Tuning the density of Zr3Hf2MoN6 (Cm) through the biaxial strain in the (100) plane

To find the biaxial strain in the (100) plane at which Zr3Hf2MoN6 (Cm) attains a density of 9.755 g/cm³, within 0.010 g/cm³, we performed a series of PBE calculations with Quantum ESPRESSO. Since runs are possible only at -2.25, -1.5, -0.75 and 0 %, the answer is restricted to these values.

The search started from -2.25 %, which gives a value of 9.923 g/cm³.

It is known that stretching a crystal usually lowers its density. As the current result was too high, this pointed to -0.75 % as the next setting, and the run there gave 9.751 g/cm³.

This is close enough to the target of 9.755 g/cm³ to fall within the tolerance, which ended the search.